Candidates are taken from 10 crystals that contain arsenic and calculated one by one with Quantum ESPRESSO at the PBEsol level, until one has a minimum direct gap within 0.04 eV of 0.86 eV. Values of the formation energy, known from earlier calculations, are:

```
candidate           formation energy (eV/atom)
Al2Ga2As3P (P-4m2)                       -0.40
ScAsO4 (I-4)                             -2.15
K2LiAs (P6_3/mmc)                        -0.42
B5SbAs2P2 (I-4m2)                        -0.04
Ga4As3F3 (Cm)                            -1.14
AlGa3SbAs3 (Pm)                          -0.27
Na3As2PBr2 (Fmm2)                        -0.61
Al2In4AsP5 (Pmm2)                        -0.31
AlGa2BAs4 (Pm)                           -0.14
GaIn4As2P3 (Imm2)                        -0.21
```

Earlier results for crystals that contain arsenic show that those with a higher formation energy mostly have a smaller minimum direct gap. This guides the choice of candidates. First calculated: AlGa3SbAs3, with a minimum direct gap of 0.29 eV. Too low. Next candidate with a lower formation energy: Na3As2PBr2 (-0.61 eV/atom), result 0.85 eV. The result matches 0.86 eV, so this crystal is the one sought. The search ends after two runs.